Among 12 crystals that contain tantalum, one with a transverse speed of sound of 4.263 km/s to within 0.080 km/s is sought. Candidates are calculated one after another, using PET-MAD-S 1.6 in UPET.

Earlier calculations give the following values of volume per atom for the candidates.

```
candidate    structure  volume per atom (Å³)
La2TaNbS8           C2                 23.57
Ta2W2CN3          Fmm2                 10.57
TaWSi3Ge            Cm                 14.26
TaNbTe8           P422                 30.35
Ta5NbV2C8         P2/m                 10.64
TaSiC2           P-4m2                 12.21
TaNb3Sb2As2         Cm                 19.38
TaV3C4           Pm-3m                  9.63
Ta2NbRu3        P4/mmm                 15.89
TaNb2C3          P-6m2                 13.10
TaNb2W         Heusler                 17.51
Ti2TaNbN4         P2/m                 10.09
```

Earlier results for crystals that contain tantalum show that those with a larger volume per atom mostly have a lower transverse speed of sound. This guides the choice of candidates.

The first candidate is TaNb2C3, with a calculated transverse speed of sound of 3.632 km/s. With the value too low, the next choice is TaV3C4, whose volume per atom of 9.63 Å³ is smaller. The calculation gives 4.258 km/s. With this result the target of 4.263 km/s is met within the tolerance, and the search among the crystals ends here.